Of 13 crystals that contain rubidium, which reaches a density of 4.6 g/cm³ (tolerance 0.1 g/cm³)? Each candidate is calculated in turn with PET-OMat-S in UPET. The mean atomic mass is already known for each candidate:

| candidate | structure | mean atomic mass (u) |
|---|---|---|
| CsRbSnBr6 | F-43m | 90.7 |
| Rb2Pd3Se4 | Fddd | 89.6 |
| RbK3Se2Br12 | P-4m2 | 73.3 |
| Rb2InAuI6 | Fm-3m | 124.4 |
| Rb3AgAu2C6N6 | P-1 | 50.8 |
| RbTl6Au4 | P-6m2 | 190.9 |
| CsRbSn4Br5Cl5 | P1 | 79.4 |
| Cs2RbAsBr6 | Fm-3m | 90.6 |
| RbLaS2 | R-3m | 72.1 |
| CsRbCa2Cl6 | P4/mmm | 51.1 |
| RbTl5BrCl5 | Pmmm | 113.7 |
| RbBiTe2 | P6_3/mmc | 137.4 |
| RbFeTe2 | C2/c | 99.1 |

The choice of candidate relies on earlier results for crystals that contain rubidium, in which a higher mean atomic mass mostly came with a higher density.

1. Run 1: Cs2RbAsBr6. Result 3.6 g/cm³.
2. A higher mean atomic mass should raise the result. Candidate RbTl5BrCl5 (113.7 u) gives 5.3 g/cm³.
3. Straight-line estimate: mean atomic mass 104.2 u. Next: RbFeTe2, at 99.1 u. Result 4.6 g/cm³.

That matches the target within tolerance. The search ends with this crystal.